Finding the share of Pb replaced by Mg that gives PbS (rock salt) the wanted volume per atom

The question here is what share of Pb replaced by Mg brings the volume per atom of PbS (rock salt) to 25.04 Å³, to within 0.50 Å³. Calculations with r2SCAN in VASP answer it. Calculations were possible at 0, 25, 50, 75 and 100 %, and at no other settings.

Starting point 75 %, result 20.38 Å³. The value is below the target, but one run says nothing about the slope. A second run at 25 % gives 24.89 Å³. That meets the target of 25.04 Å³ within the tolerance. The search is finished.